The search covers 13 crystals of space group P4/mmm that contain sulfur, with the aim of finding an elastic constant C11 of 76 GPa (tolerance 4 GPa). Candidates were calculated one after another with PET-MAD-S 1.6 in UPET. The candidates and their mean nearest-neighbour distances, as obtained in earlier calculations, are as follows.

```
candidate   mean nearest-neighbour distance (Å)
Ge2SeS                                     2.77
Hf2SeSCl4                                  2.48
CaGe3Se2S2                                 2.81
Zn4Sb2S                                    2.65
CaMgS2                                     2.74
CdSnTeS                                    2.88
Li4Cd2CS2                                  2.30
TaSF2                                      2.11
LaSc2S4Br                                  2.59
LaSc2S4I                                   2.62
K4Cd2CS2                                   2.87
AlCdS2F                                    2.26
LaSc2S4Cl                                  2.56
```

Among crystals of space group P4/mmm that contain sulfur, a larger mean nearest-neighbour distance has mostly gone with a lower elastic constant C11 in earlier results, and the selection was made accordingly.

Starting with TaSF2, the elastic constant C11 comes out as 255 GPa.

Since the value exceeds the target, CdSnTeS was taken next because of its larger mean nearest-neighbour distance of 2.88 Å. The result is 75 GPa.

This crystal is the one sought, and the search ends after two runs.